Searching among crystals that contain lithium for a given formation energy

Which of 14 crystals that contain lithium has a formation energy of −1.188 eV/atom, give or take 0.100 eV/atom? To answer this, we calculate the formation energy of one candidate after another, using MACE-MPA-0 in MACE.

Earlier calculations already give the volume per atom for each candidate, as listed in the following table.

| candidate | structure | volume per atom (Å³) |
|---|---|---|
| LiAgSO4 | P6_3 | 13.43 |
| LiNi2Sn | Heusler | 13.46 |
| LiGePb | P6_3/mmc | 23.08 |
| LiTaTeO6 | Imma | 15.39 |
| KLiNb2Se6 | R32 | 25.09 |
| LiPd4Bi2P | P4/mmm | 24.60 |
| KLiTa2O6 | Pmm2 | 13.00 |
| Li6FePb2 | P-62m | 19.52 |
| Li2BiAsO6 | R3 | 11.43 |
| Li7InO4 | C2/m | 13.05 |
| BaLi2Si | Pmmn | 24.91 |
| LiHf2BiO6 | P4/mmm | 13.84 |
| LiNbO3 | Cmcm | 14.59 |
| Li4SiO4 | Cmcm | 9.47 |

Earlier results for crystals that contain lithium show that those with a larger volume per atom mostly have a higher formation energy, and we use this to guide the choice of candidates.

We start with Li4SiO4, whose formation energy comes out as −2.472 eV/atom. Since we are below the target, the next candidate should have a larger volume per atom. We choose LiTaTeO6, whose volume per atom is 15.39 Å³, and get −1.999 eV/atom. The result lies below the target. Following the rule of thumb, we pick a crystal whose volume per atom is larger, namely Li6FePb2 (19.52 Å³), and obtain 0.020 eV/atom. At this point the search comes to an end without finding the crystal it was meant to find. What we have learned so far, together with the guiding rule, narrows the expected volume per atom to the range from 15.39 Å³ to 19.52 Å³, but no candidate left untried has a value in that range. Of all the crystals computed, LiTaTeO6 came closest, with −1.999 eV/atom.